A maximum zone-centre phonon frequency without LO shift of 420.78 cm⁻¹, with a tolerance of 20.00 cm⁻¹, is to be found among 10 crystals of space group P-43m. Each candidate is calculated separately with LDA in CP2K 2026.2.

For each candidate, mean nearest-neighbour distance is already known from earlier calculations and is listed here:

```
candidate  mean nearest-neighbour distance (Å)
Ge5C3                                     2.05
B4AsN3                                    1.67
Zr3TiSe8                                  2.58
In4AsN3                                   2.24
Si5Sn3                                    2.44
Al4PN3                                    1.97
B4P3N                                     1.77
Rb4TiSe4                                  2.82
Ga4AsN3                                   2.04
Al4AsN3                                   1.99
```

For crystals of space group P-43m, earlier results show that a larger mean nearest-neighbour distance mostly goes with a lower maximum zone-centre phonon frequency without LO shift. This was used to guide the choice.

The first candidate is In4AsN3, for which a maximum zone-centre phonon frequency without LO shift of 482.67 cm⁻¹ is obtained. As the result is above the target, Si5Sn3 was chosen next for its larger mean nearest-neighbour distance (2.44 Å). This gives 434.70 cm⁻¹. The search therefore stops here, since this is the crystal that was sought.